## Which of the crystals that contain magnesium has the wanted mean nearest-neighbour distance

The task is to find, among 10 crystals that contain magnesium, one whose mean nearest-neighbour distance is 2.09 Å within 0.03 Å. The mean nearest-neighbour distance comes from LDA calculations in SIESTA 5.4.2, run for one candidate at a time. Every candidate has a known mean atomic mass, shown in the following table.

```json
[
  {"candidate": "MgSnO2", "structure": "R3m", "mean atomic mass (u)": 43.75},
  {"candidate": "MgScSe2I", "structure": "I-4m2", "mean atomic mass (u)": 70.82},
  {"candidate": "MgZnBr4", "structure": "C2/m", "mean atomic mass (u)": 68.22},
  {"candidate": "MgGeO3", "structure": "Pnma", "mean atomic mass (u)": 28.99},
  {"candidate": "Mg2Hg2Te3S", "structure": "Pmm2", "mean atomic mass (u)": 108.08},
  {"candidate": "RbMgBO3", "structure": "P6_3/mmc", "mean atomic mass (u)": 28.10},
  {"candidate": "Mg2Bi", "structure": "P6/mmm", "mean atomic mass (u)": 85.86},
  {"candidate": "MgSn5O6", "structure": "P4mm", "mean atomic mass (u)": 59.49},
  {"candidate": "LiMgPtSn", "structure": "F-43m", "mean atomic mass (u)": 86.26},
  {"candidate": "MgZrO3", "structure": "I4/mcm", "mean atomic mass (u)": 32.71}
]
```

For crystals that contain magnesium, earlier results link a higher mean atomic mass to a larger mean nearest-neighbour distance in most cases. This is used to pick the next candidate. For Mg2Hg2Te3S, the first candidate, the result is 2.62 Å. That is too high, so the next pick has a lower mean atomic mass: MgZnBr4, with 68.22 u. It gives 2.61 Å. To bring the value down, the next candidate has a lower mean atomic mass: MgZrO3 (32.71 u). The result is 2.09 Å. That result is within the tolerance of the target, so this is the crystal the search was after.